# Tuning the bulk modulus of CdSe (wurtzite) by share of Se replaced by Te

I want to find the share of Se replaced by Te at which CdSe (wurtzite) has a bulk modulus of 40.6 GPa, within 0.5 GPa. For this, I run PET-OMAD-S calculations in UPET. The set of settings I can compute is fixed to 0, 25, 50, 75 and 100 %, and no other setting can be checked.

At 25 %, the first calculation yields 47.5 GPa. The value is too high, but I do not yet know the direction. At 50 %, I obtain 45.0 GPa. A straight line through the last two runs reaches the target at about 94 %. The nearest available setting is 100 %, which gives 40.4 GPa. The result lies within the tolerance. I end the search after three runs.

All runs described so far are summarized below in the order in which I carried them out.

| share replaced (%) | bulk modulus (GPa) |
|---|---|
| 25 | 47.5 |
| 50 | 45.0 |
| 100 | 40.4 |